This section searches for the shear strain between [0001] and [11-20] at which Y2O3 (P-3m1) has a mean nearest-neighbour distance of 2.2464 Å, within 0.0009 Å. The runs use PBEsol in VASP. At present, the runs are limited to 0, +1.8, +3.6 and +5.4 %.

The search opens with a run at +5.4 %, which gives 2.2398 Å. With the first run at an extreme setting and a result below the target, there is no room to go further out. The search continues with +1.8 % and obtains 2.2518 Å. Drawing a straight line through the last two results puts the target near +3.4 %. The closest setting on offer, +3.6 %, gives 2.2459 Å. Since this lies within the tolerance of the target, no further runs are needed.